Finding the biaxial strain in the (001) plane at which GaAl3N4 (Cm) has a desired volume per atom

This study addressed the biaxial strain in the (001) plane required for a volume per atom of 10.618 Å³ in GaAl3N4 (Cm), within 0.010 Å³. The volume per atom was calculated with PBEsol using VASP. Only the settings -1.5, -1, -0.5 and 0 % were available for the calculations.

We started at -1 % and obtained 10.551 Å³.
It is known that stretching a crystal usually gives it more volume. As the current value was too low, -0.5 % was tried next and yielded 10.621 Å³.
This value fell within the tolerance, so the search was concluded after two runs.
Interpolation between the runs indicated that exactly 10.618 Å³ would be reached at about -0.521 %.